Finding the pressure at which Al3Pt2 (P-3m1) reaches a target mean nearest-neighbour distance

For Al3Pt2 (P-3m1), a mean nearest-neighbour distance of 2.4508 Å is wanted, within 0.0030 Å. The pressure that gives it is found from r2SCAN calculations in VASP 6.6.1. Only the settings 0, 5, 10 and 15 GPa are available for runs.

A first run at 0 GPa gives 2.5105 Å.

The present value is too high. The side to search is set by a known relation: pressure usually brings the atoms closer together. Accordingly 10 GPa is used. It yields 2.4672 Å.

A straight line through the last two runs reaches the target at about 13.8 GPa. The nearest available setting is 15 GPa. It gives 2.4488 Å.

With this, the tolerance is met after three runs. No further runs are made.